Goal: a formation energy of −1.13 eV/atom, with a tolerance of 0.05 eV/atom. Candidates: 9 crystals that contain niobium. Method: PET-MAD-S 1.6 in UPET, one crystal per run. Below, the volume per atom of each candidate, taken from earlier calculations.

```
candidate        volume per atom (Å³)
NbSi3C4 (R3m)                   11.26
Nb4N5 (I4/m)                    11.22
Nb3Au (Cmmm)                    17.89
TaNbPd2 (Pccm)                  16.48
Nb2S5 (Cmmm)                    24.88
HfNb5N6 (P-6m2)                 10.83
TaNbAs2 (P3m1)                  18.79
Nb3V2CN4 (Amm2)                 10.12
TiNbC (R3m)                     13.67
```

The choice rests on earlier results for crystals that contain niobium. There, the formation energy is mostly higher where the volume per atom is larger.

The first candidate is NbSi3C4. Its formation energy comes out as −0.16 eV/atom. Too high. A crystal with a smaller volume per atom comes next: Nb3V2CN4, at 10.12 Å³. It gives −1.14 eV/atom. The search ends here, after two runs. This crystal is the one sought.